### Searching crystals of space group R3m that contain sulfur for a chosen formation energy

We search among 10 crystals of space group R3m that contain sulfur for one with a formation energy of -0.86 eV/atom within 0.02 eV/atom, computing one candidate after the other with LDA in SIESTA 5.4.2.

For each candidate, the table gives the mean nearest-neighbour distance known from earlier calculations.

```
candidate  mean nearest-neighbour distance (Å)
WSeS                                      2.44
BiSb3Te5S                                 2.99
ZnGaPS                                    2.33
Ga2SeS                                    2.39
CdZnS2                                    2.36
NaHS                                      1.76
ZnAlPS                                    2.31
Sb4Te3S3                                  2.88
Al4TeSe2S                                 2.47
ZnInPS                                    2.38
```

Among crystals of space group R3m that contain sulfur, a larger mean nearest-neighbour distance mostly goes with a higher formation energy, according to earlier results. This guides our choice of candidates.

Al4TeSe2S comes first. Its formation energy is -0.65 eV/atom. That is too high, so we take a crystal with a smaller mean nearest-neighbour distance: ZnAlPS, with 2.31 Å. It gives -0.72 eV/atom. The result exceeds the target. Next comes NaHS, whose mean nearest-neighbour distance is smaller at 1.76 Å, and it yields -0.86 eV/atom. With this the target -0.86 eV/atom is reached, and this crystal is our answer. The search uses three runs.